## A target lattice parameter a among crystals of space group P-43m

Which of 9 crystals of space group P-43m has a lattice parameter a of 6.08 Å, within 0.04 Å? The lattice parameter a is calculated for one candidate at a time, with r2SCAN+D4 in the unnamed code.

Each candidate's mean atomic mass is known beforehand, as listed below.

| candidate | mean atomic mass (u) |
|---|---|
| Al3BP4 | 26.96 |
| Al3BAs4 | 48.93 |
| CuAg3Br4 | 88.35 |
| Cu3AsSe4 | 72.68 |
| Al3InAs4 | 61.93 |
| Al3BN4 | 18.47 |
| Mg3Cd3As4 | 70.98 |
| In4Sb3As | 112.44 |
| InB3As4 | 55.87 |

Earlier results for crystals of space group P-43m suggest a rule. A higher mean atomic mass mostly comes with a larger lattice parameter a. Candidates were chosen with this in mind. The search starts with Al3BP4. The result is 5.24 Å. The result is too low. The next crystal, Al3InAs4, has a higher mean atomic mass of 61.93 u. It yields 5.76 Å. A linear estimate from the last two results gives a mean atomic mass of about 83.45 u. The closest remaining crystal is CuAg3Br4, at 88.35 u. Its result is 6.06 Å. The crystal meets the condition. The search took three runs.